# Selecting among crystals of the CsCl type by lattice parameter a

Among 12 crystals of the CsCl type, one with a lattice parameter a of 2.98 Å is wanted, to within 0.04 Å. The lattice parameter a is obtained for each candidate in turn with LDA, using VASP 6.6.1.

Known values of mean atomic mass for the candidates are as follows.

| candidate | mean atomic mass (u) |
|---|---|
| MnAl | 40.96 |
| CoSi | 43.51 |
| SrLa | 113.27 |
| MnFe | 55.39 |
| ZnPd | 85.90 |
| MnNi | 56.82 |
| TmZn | 117.16 |
| CdPd | 109.41 |
| GaSi | 48.90 |
| MnPd | 80.68 |
| LaZn | 102.14 |
| AlNi | 42.84 |

For crystals of the CsCl type, previous results indicate that the mean atomic mass and the lattice parameter a tend to rise together, a higher mean atomic mass mostly accompanying a larger lattice parameter a. The next candidate is chosen with this in mind.

For TmZn, the first candidate, the lattice parameter a comes out at 3.44 Å. This is too high, so the next candidate has a lower mean atomic mass: ZnPd, with 85.90 u. It gives 2.99 Å. This is the crystal sought, as its value is close enough to 2.98 Å.